## A target maximum zone-centre phonon frequency without LO shift among crystals of three elements

Calculations with LDA in SIESTA are run on 12 crystals of three elements in turn. The aim is a maximum zone-centre phonon frequency without LO shift of 528 cm⁻¹. The tolerance is 10 cm⁻¹. The following table lists the volume per atom of each candidate. These values come from earlier calculations.

| candidate | volume per atom (Å³) |
|---|---|
| GaSbAs2 (P3m1) | 27.4 |
| LiGaAu (half-Heusler) | 17.6 |
| Ta2CuW (P4/mmm) | 15.2 |
| ScGaN2 (P-4m2) | 12.6 |
| Mg2AsI (R3m) | 30.4 |
| LiZnF3 (Pnma) | 9.7 |
| Li2MgPb (Heusler) | 18.5 |
| MgPbS2 (P3m1) | 27.5 |
| MgZnSe2 (R-3m) | 19.1 |
| Sn2SbI (P-6m2) | 32.3 |
| WMo3Te8 (Pmm2) | 24.2 |
| MgCuP (Pnma) | 14.1 |

Among crystals of three elements, a larger volume per atom mostly goes with a lower maximum zone-centre phonon frequency without LO shift. The search uses this to choose the next candidate.

The search starts with WMo3Te8. The result is 290 cm⁻¹.

Since the value is too low, the next crystal needs a smaller volume per atom. LiZnF3 has a volume per atom of 9.7 Å³. Its calculated value is 531 cm⁻¹.

The sought crystal has been found. No further candidates are checked.